This section looks for a crystal among 8 crystals of space group Imma whose mean nearest-neighbour distance is 1.9358 Å, within 0.0200 Å. Candidates are calculated one after another with PBEsol in VASP 6.6.1.

The mean atomic mass is already known for every candidate and is listed below.

| candidate | mean atomic mass (u) |
|---|---|
| PtMoS4 | 69.88 |
| BaZrSn2O7 | 52.54 |
| FeNiB2 | 34.04 |
| MgZnSnO4 | 38.91 |
| Li2NiCuO4 | 25.01 |
| RbHg2 | 162.22 |
| AlNiCu | 49.74 |
| AlCoGe | 52.85 |

The choice of candidates follows a pattern seen in earlier results for crystals of space group Imma: a higher mean atomic mass mostly comes with a larger mean nearest-neighbour distance.

1. First in line is PtMoS4, with a mean nearest-neighbour distance of 2.3959 Å.
2. The result exceeds the target. Moving to a lower mean atomic mass, the next candidate is Li2NiCuO4 (25.01 u), which gives 1.9420 Å.

The search ends here, since this crystal meets the target of 1.9358 Å.